For MgTi2O5 (Cmcm), the biaxial strain in the (100) plane is sought at which the density equals 3.695 g/cm³, with a tolerance of 0.009 g/cm³. The values are obtained from calculations with r2SCAN in VASP 6.6.1. For this purpose, computations are limited to the values -2, -1, 0, +1 and +2 %.

An initial calculation at 0 % yields 3.652 g/cm³. It is known that stretching a crystal usually lowers its density. As the value at this stage is too low, the search proceeds to −2 %, which gives 3.742 g/cm³. Drawing a straight line through the two most recent runs gives an estimate of about −1.0 %. Of the available settings, −1 % lies nearest, and the run there gives 3.696 g/cm³. The run at −1 %, giving 3.696 g/cm³, satisfies the target of 3.695 g/cm³ after three runs.

The runs described above are listed in the following table in the order in which they were carried out.

| strain (%) | density (g/cm³) |
|---|---|
| 0 | 3.652 |
| −2 | 3.742 |
| −1 | 3.696 |